## Progress on a search of crystals of space group R-3m by Young's modulus

This search covers 12 crystals of space group R-3m. The aim is a Young's modulus of 43.3 GPa, with a tolerance of 10.0 GPa, and the Young's modulus is computed with MACE-MPA-0 in MACE for one candidate at a time. For each candidate, the volume per atom is known from previous calculations, as listed below.

| candidate | volume per atom (Å³) |
|---|---|
| Mg5Cd2O7 | 10.7 |
| HfSn3Se8 | 28.1 |
| Hf2V3N5 | 9.9 |
| Na3LiNb4N8 | 12.0 |
| LaCeH6 | 10.3 |
| Cd2HgO3 | 15.8 |
| MnCdO2 | 12.6 |
| CdSnAs2 | 23.2 |
| Co2RhIr | 13.0 |
| AlIn4N5 | 12.1 |
| Ta2Co3Ag | 13.9 |
| GaCuS2 | 19.6 |

We let earlier results guide the search. For crystals of space group R-3m, those with a larger volume per atom have mostly shown a lower Young's modulus.

1. We started with Na3LiNb4N8, which gives 186.9 GPa.
2. The target lies lower, so we went to a crystal with a larger volume per atom: CdSnAs2, at 23.2 Å³, which gives 64.3 GPa.
3. The result is above the target, which points to a crystal with a larger volume per atom. Next is HfSn3Se8 (28.1 Å³), giving 41.1 GPa.

This crystal is the one we were looking for, so the search stops here.